Question: what strain along [001] under uniaxial stress gives Al3InSb4 (Amm2) a band gap of 0.63 eV, within 0.01 eV? The runs below use PBE as implemented in VASP. Runs are available at -1, 0, +1 and +2 % and at no other settings.

The first run, at 0 %, gives 0.67 eV. Too high so far. I probe +2 % to see which way the value moves, and obtain 0.58 eV. A straight line through the last two runs reaches the target at about +0.9 %. The nearest available setting is +1 %, which gives 0.63 eV. This meets the target within the tolerance, which ends the search after three runs.

Below are the runs described above, listed from first to last.

```
strain (%),band gap (eV)
0,0.67
2,0.58
1,0.63
```